# Protocol: selecting one of the crystals with the rock-salt structure by its minimum direct gap

Which of 13 crystals with the rock-salt structure has a minimum direct gap of 3.032 eV, within 0.200 eV? I calculate the minimum direct gap candidate by candidate with G0W0@LDA in ABINIT 10.8.3. The crystal structures were relaxed beforehand with PBEsol.

I use the known mean atomic mass of each candidate, given in this table:

```json
[
  {"candidate": "AlN", "mean atomic mass (u)": 20.5},
  {"candidate": "BaTe", "mean atomic mass (u)": 132.5},
  {"candidate": "BaSe", "mean atomic mass (u)": 108.2},
  {"candidate": "CaTe", "mean atomic mass (u)": 83.8},
  {"candidate": "RbI", "mean atomic mass (u)": 106.2},
  {"candidate": "NaBr", "mean atomic mass (u)": 51.4},
  {"candidate": "NaF", "mean atomic mass (u)": 21.0},
  {"candidate": "MgTe", "mean atomic mass (u)": 76.0},
  {"candidate": "LiH", "mean atomic mass (u)": 4.0},
  {"candidate": "CaO", "mean atomic mass (u)": 28.0},
  {"candidate": "MgO", "mean atomic mass (u)": 20.2},
  {"candidate": "KI", "mean atomic mass (u)": 83.0},
  {"candidate": "CaS", "mean atomic mass (u)": 36.1}
]
```

In earlier results for crystals with the rock-salt structure, the ones with a higher mean atomic mass have mostly shown a smaller minimum direct gap. This guides which candidate I try next. The first candidate is CaO, which gives 6.542 eV. The last value is too high. I continue with CaTe, whose mean atomic mass of 83.8 u is higher, and get 3.885 eV. I estimate with a straight line through the last two results that the target lies at a mean atomic mass of about 101.7 u. The nearest remaining candidate, RbI (106.2 u), gives 5.982 eV. The result for RbI moved away from the target, against the rule of thumb. The mean atomic mass is clearly not all that counts. I continue the search. Since the result exceeds the target, I choose BaTe, with a higher mean atomic mass of 132.5 u. It yields 2.762 eV. Too low. The next candidate has a lower mean atomic mass: BaSe (108.2 u). The result is 3.114 eV. With this crystal the target is met, and I end the search after five runs.